The target is a density of 4.60 g/cm³ for Mg3Zn5O8 (P3m1), with a tolerance of 0.01 g/cm³. The setting varied is the biaxial strain in the (11-20) plane. Each run uses MACE-MPA-0+D3(BJ) in MACE. Calculations could be carried out at -1, 0, +1 and +2 % and at no other settings.

A first calculation at 0 % returns 4.55 g/cm³. The result so far is too low. It is known that stretching a crystal usually lowers its density. The next run therefore uses -1 %. It gives 4.59 g/cm³. This is close enough to the target value of 4.60 g/cm³. The search therefore ends.